Using MACE with MACE-MPA-0, 13 crystals of space group P-62m are screened one at a time for a maximum zone-centre phonon frequency without LO shift of 353.5 cm⁻¹, within 10.0 cm⁻¹. Earlier calculations give the mean nearest-neighbour distance for every candidate, as listed below.

| candidate | mean nearest-neighbour distance (Å) |
|---|---|
| MnCuP | 2.3369 |
| Ti6SiGe2 | 2.5941 |
| NbPdSi | 2.5105 |
| Ta2MoN3 | 2.0399 |
| Zr3Al3NiCu2 | 2.5860 |
| Pd6Si2Ge | 2.4862 |
| HfCoB | 2.3236 |
| AlNi6Sn2 | 2.4586 |
| Ta2CrN3 | 2.0240 |
| K5AgS3 | 2.8927 |
| InBi5 | 3.4914 |
| Ta2WN3 | 2.0373 |
| Fe6Ge2C | 2.2515 |

Among crystals of space group P-62m, a larger mean nearest-neighbour distance has mostly gone with a lower maximum zone-centre phonon frequency without LO shift in earlier results, and the search uses this as a guide.

A first calculation for Zr3Al3NiCu2 returns 308.3 cm⁻¹. Too low. Moving to a smaller mean nearest-neighbour distance, the next candidate is Pd6Si2Ge (2.4862 Å), which gives 341.4 cm⁻¹. A straight line through the last two results puts the target at a mean nearest-neighbour distance of about 2.4497 Å. Of the remaining candidates, AlNi6Sn2 comes nearest (2.4586 Å), and it gives 347.2 cm⁻¹. Since this crystal fits, the search stops after three runs.